The aim is to find which of 12 crystals of two elements has a longitudinal speed of sound of 2.782 km/s, within 0.200 km/s. The longitudinal speed of sound is calculated for one candidate at a time with PET-OMAD-S in UPET 0.3.1. Values of mean nearest-neighbour distance from earlier calculations are available for all candidates and are given below.

```
candidate,mean nearest-neighbour distance (Å)
BN (wurtzite),1.56
PtPb (NiAs type),2.79
LaBi3 (Cu3Au type),3.51
TaP (rock salt),2.51
PbF2 (fluorite),2.55
KN3 (R-3m),1.60
Si7Ge (Amm2),2.36
YNb (WC type),3.17
NbCu (P4/mmm),2.74
Li5Hg (P-6m2),2.94
TaNb (P4/nmm),2.83
W2C (Pnnm),2.10
```

The choice was guided by a trend found in earlier results for crystals of two elements: where the mean nearest-neighbour distance is larger, the longitudinal speed of sound is mostly lower.

1. For the first candidate, PbF2, the longitudinal speed of sound comes out as 3.425 km/s.
2. Since the result is too high, PtPb is chosen next for its larger mean nearest-neighbour distance of 2.79 Å. Its calculated value is 2.891 km/s.

This crystal is therefore the one sought.